The question was at which biaxial strain in the (0001) plane the strain normal to the plane of TaNbCN (P-6m2) reaches −0.6 %, to within 0.1 %. I've tried to answer it with PBEsol calculations in VASP. We can run at -2, -1, +1 and +2 %, but not at anything in between or beyond those.

A first calculation at −1 % came out at 0.3 %. So far the value had come out too high. As a crystal that is stretched in a plane usually gets thinner across it, the sensible next step was +2 %, and that run gave −0.6 %. That falls within the tolerance, so no further runs were needed.